# Identifying films that contain titanium with a target density of states near the Fermi level

The aim is to identify, from 14 films that contain titanium, a crystal whose density of states near the Fermi level equals 0.599 states/eV per atom with a tolerance of 0.030 states/eV per atom. Candidates are calculated one after another with PBEsol in the unnamed plane-wave code. The mean nearest-neighbour distance of each candidate, known from earlier calculations, is listed below.

```
candidate,crystal structure,film,mean nearest-neighbour distance (Å)
LaTiGe2(001),Cmcm,10.4 Å,2.70
TiSi(010),Pnma,9.1 Å,2.44
Ti2CrN3(001),Immm,17.5 Å,2.03
TiNbO4(100),I-4m2,3.9 Å,1.87
TiAl2W3C2(11-20),P3m1,7.5 Å,2.21
Ti4CO(110),I4_1md,7.4 Å,2.05
Ti2NiPtSi2(100),Pmn2_1,7.4 Å,2.39
Ti4MoN5(100),C2/m,8.6 Å,1.98
Ti3AlN4(11-20),P3m1,4.8 Å,1.88
Ti2Nb2SeO7(100),–,"13 Å, Se at the surface",1.99
Ti10Ta5Bi3Sb2(110),–,"12 Å, Sb at the surface",2.78
TiWO4(100),Pmma,3.9 Å,1.85
Hf3TiC4(110),P4/mmm,11.4 Å,2.21
Ti2Co(101),I4/mmm,11.3 Å,2.45
```

Earlier results for films that contain titanium indicate that those with a larger mean nearest-neighbour distance mostly also have a higher density of states near the Fermi level, and this trend guides the choice of candidates.

The first candidate, TiWO4(100), gives a density of states near the Fermi level of 0.195 states/eV per atom.

The result is below the target, so TiAl2W3C2(11-20), with a larger mean nearest-neighbour distance of 2.21 Å, is calculated next and gives 0.615 states/eV per atom.

The result for TiAl2W3C2(11-20), 0.615 states/eV per atom, meets the target, completing the search after two runs.